The task is to find the biaxial strain in the (001) plane that brings the density of SrSi2 (I4_1/amd) to 3.565 g/cm³, within 0.007 g/cm³. Each run uses PBEsol in VASP. Only the settings -0.75, 0, +0.75 and +1.5 % are available for this search.

A first run at 0 % returns 3.604 g/cm³.
So far the result is too high, and stretching a crystal usually lowers its density. The next run therefore uses +1.5 % and yields 3.517 g/cm³.
By a linear estimate from the last two runs, the target lies at about +0.67 %. At the nearest setting, +0.75 %, the result is 3.560 g/cm³.
This meets the target of 3.565 g/cm³ within the tolerance, so no further run follows.